Tuning the lattice parameter a of Al2GaInN4 (P-42m) by share of Al replaced by Zn

Goal: find the share of Al replaced by Zn at which Al2GaInN4 (P-42m) has a lattice parameter a of 4.621 Å, within 0.002 Å. We use PBE calculations in VASP 6.6.1. Values are available at 0, 6.25, 12.5 and 25 %. Other settings have no entries.

First run: at 6.25 %, 4.609 Å. This is too low. One run does not show which way to go, so a second run is made at 12.5 %. It gives 4.620 Å. The result is within the tolerance, so no further run is needed.